Among 9 crystals that contain titanium, I looked for one with a density of 3.445 g/cm³ within 0.200 g/cm³, calculating the density with PBE in VASP for one candidate at a time.

For all candidates the mean atomic mass is available beforehand. I list it in the following table.

```
candidate    structure  mean atomic mass (u)
TiW2              Fmmm                138.52
TiInO3             R3c                 42.14
Ti2TaNbRu4      P4/mmm                 96.73
TiNbWN3           Imm2                 61.11
TiNbC2          P4/nmm                 41.20
Zr2TiN3           P2/m                 45.39
Ca2TiSnO6          R3m                 34.27
HfTiW2O8          Pmma                 60.17
TiAl3       Cu3Au type                 32.20
```

I chose candidates using a trend seen in earlier results for crystals that contain titanium: those with a higher mean atomic mass mostly also have a higher density.

The search opened with Ti2TaNbRu4, which yielded 10.525 g/cm³. This is too high, so I turned to a crystal with a lower mean atomic mass: TiAl3, whose mean atomic mass is 32.20 u. It gave 3.395 g/cm³. With 3.395 g/cm³, TiAl3 lies within the tolerance of the target. The search took two runs.